At which share of Cl replaced by Br does the density of Li6VCl8 (Fm-3m) reach 3.68 g/cm³, within 0.06 g/cm³? Calculations with PET-OMat-S in UPET answer this. The available settings are 0, 25, 50, 87.5 and 100 %, and no other values can be run.

The first run, at 50 %, gives 3.00 g/cm³.

The first result falls short of the target. A second point is needed to see the direction, so we calculate at 100 % and get 3.64 g/cm³. This meets the target of 3.68 g/cm³ within the tolerance, and the search ends.